Using the unnamed code with r2SCAN, the refractive index is calculated for one candidate at a time, to find which of 9 crystals of space group P-43m that contain sulfur has a value of 2.41, within 0.01. From previous calculations, the band gap is known for all of the candidates. These values are collected in the table.

```
candidate  band gap (eV)
TaCu3S4              2.1
Mg3ZnS4              3.6
Be4Se3S              3.1
Be4S3O               3.0
MgZn3S4              2.9
ZnCd3S4              1.7
Be4SO3               3.3
Cd4SeS3              1.4
Be4SeS3              3.1
```

Earlier results for crystals of space group P-43m that contain sulfur show that those with a larger band gap mostly have a lower value of the refractive index. This was used to guide the choice of candidates. The first calculation is for Mg3ZnS4 and gives 2.03. Since the result is below the target, a crystal with a smaller band gap is chosen next. This is ZnCd3S4, whose band gap is 1.7 eV, and it gives 2.35. The value is too low. The next choice is therefore Cd4SeS3, which has a smaller band gap of 1.4 eV, and its result is 2.40. This matches the target of 2.41 within the tolerance, so the search among the crystals ends here.